At which strain along [001] under uniaxial stress does the mean nearest-neighbour distance of GaP (zinc blende) reach 2.3512 Å, within 0.0005 Å? Calculations with PBEsol in VASP 6.6.1 answer this. The available settings are -1.6, -0.8, 0, +0.8 and +1.6 %. No others can be used.

The search begins at 0 %, with a result of 2.3535 Å. The value so far is too high. It is known that stretching a crystal usually moves its atoms apart. The next run therefore used -1.6 % and gave 2.3491 Å. By a linear estimate from the last two runs, the target lies near -0.84 %. The closest setting is -0.8 %. Its result is 2.3512 Å. This is close enough to the target of 2.3512 Å. The search stops here.

Each run is listed in the table below, in sequence.

\begin{tabular}{lr}
\hline
strain (\%) & mean nearest-neighbour distance (Å) \\
\hline
0 & 2.3535 \\
-1.6 & 2.3491 \\
-0.8 & 2.3512 \\
\hline
\end{tabular}